Among 8 crystals of space group Cm, we look for one with a band gap of 0.73 eV, within 0.05 eV. Each candidate is calculated in turn with PBEsol in SIESTA 5.4.2. Each crystal structure had been relaxed with r2SCAN beforehand. The table below gives the known mean atomic mass of every candidate.

```
candidate  mean atomic mass (u)
AlGaIn4N6                 53.34
In2SiGeO7                 40.21
In4Ag5Sn                 111.73
WMoSi2Ge2                 80.20
Y3Ga2InN6                 50.42
Zn3SnO4                   47.36
Si4GeSn                   50.61
Y3AlInN5                  47.86
```

Previous work on crystals of space group Cm shows that their mean atomic masses and band gaps mostly move in opposite directions, which guides the selection. For In2SiGeO7, calculated first, the result is 2.37 eV. The result is above the target. We turn to WMoSi2Ge2, whose mean atomic mass is higher at 80.20 u, and obtain 0.00 eV. This is too low, so a crystal with a lower mean atomic mass is next: AlGaIn4N6, with 53.34 u. It gives 0.70 eV. Its value matches the target of 0.73 eV within the tolerance, so this is the crystal the search looked for.